Finding a crystal with a given minimum direct gap among crystals that contain titanium

Which of 13 crystals that contain titanium has a minimum direct gap of 0.79 eV, within 0.07 eV? We calculate the minimum direct gap with HSE06 in VASP 6.6.1, one candidate at a time. Before these calculations, all structures were relaxed with a different method, r2SCAN+rVV10.

The mean atomic mass of each candidate is already known and is listed below.

```
candidate   structure  mean atomic mass (u)
TiS2           P6_3mc                 37.33
TiSn3SeS7        P3m1                 58.95
Ti2TeSe3         P3m1                 76.71
TiSn2S6         P-31m                 53.07
HfTi2GeO8        Pmm2                 39.57
TiGeO3            R-3                 33.70
TiPt2S6         P-31m                 70.04
Hf2TiSe4S2      P-3m1                 87.21
TiSn2Se4S2      P-3m1                 73.92
ZrTiSe4          P2/m                 75.83
TiSn2Se3S3         Cm                 68.71
Zr2TiSe4S2      P-3m1                 67.81
Hf2TiS6         P-31m                 66.36
```

The choice is guided by earlier results for crystals that contain titanium, in which a higher mean atomic mass mostly goes with a smaller minimum direct gap.

Starting with Hf2TiS6, we obtain 2.02 eV. The result is too high. Going to a higher mean atomic mass leads us to Hf2TiSe4S2 (mean atomic mass 87.21 u), with a result of 0.49 eV. A linear estimate from the last two results places the target near a mean atomic mass of 83.12 u. The nearest remaining candidate is Ti2TeSe3 (76.71 u), which yields 0.78 eV. This crystal therefore meets the target of 0.79 eV, and the search is complete.